Among 10 crystals that contain gallium, one with a transverse speed of sound of 3.068 km/s (tolerance 0.040 km/s) is sought. Each candidate is calculated separately, PET-OMat-S in UPET 0.3.1. Candidates with their known mean atomic mass:

| candidate | mean atomic mass (u) |
|---|---|
| GaIn3Sb4 (R3m) | 112.7 |
| YGaSb2 (C222_1) | 100.5 |
| AlGaIn4As3P3 (Cm) | 72.8 |
| ErYGaCd (F-43m) | 109.6 |
| Mn3GaN (Pm-3m) | 49.7 |
| Al3GaB2Sb6 (P31m) | 75.2 |
| GaIn2As3 (P3m1) | 87.4 |
| Al5Ga3As5N3 (Cm) | 47.5 |
| Ga2In2SbP3 (Amm2) | 73.0 |
| Ga2TlP3 (I-4m2) | 72.8 |

For crystals that contain gallium, earlier results link mean atomic mass and transverse speed of sound: where the mean atomic mass is higher, the transverse speed of sound is mostly lower. This sets the order of the search.

Run 1, Al5Ga3As5N3: 3.116 km/s. Too high, so a crystal with a higher mean atomic mass is next: Mn3GaN (mean atomic mass 49.7 u). It gives 3.055 km/s. This crystal is the one that was looked for, and the search ends.